Target: an elastic constant C13 of 70.6 GPa ± 4.0 GPa, sought among 12 crystals of two elements. Each candidate is a separate PET-MAD-S 1.6 calculation in UPET.

For each candidate, the volume per atom is already known from earlier calculations and is given here.

```
candidate       volume per atom (Å³)
Al3In (I4/mmm)                18.253
Ag3Pt (I4/mmm)                16.691
TaNb6 (I4/mmm)                18.222
GaPb4 (I4/mmm)                29.007
GaCu2 (I4/mmm)                12.548
LiBi (P4/mmm)                 23.818
Ga2Pd (I4/mcm)                16.143
GeO2 (rutile)                  9.311
TiO2 (rutile)                 10.399
BN (wurtzite)                  5.890
HfAl2 (P6/mmm)                17.435
Cu3Pt2 (R-3m)                 13.316
```

Among crystals of two elements, a larger volume per atom has mostly gone with a lower elastic constant C13 in earlier results. The search used this as a guide.

A first calculation for TiO2 returns 151.1 GPa. The value is above the target, so LiBi is chosen for its larger volume per atom of 23.818 Å³. Its result is 19.8 GPa. On a linear estimate the target corresponds to a volume per atom of about 18.626 Å³. Among those left, Al3In lies closest with 18.253 Å³. Its result is 69.4 GPa. This crystal meets the target within the tolerance, and the search finished after three runs.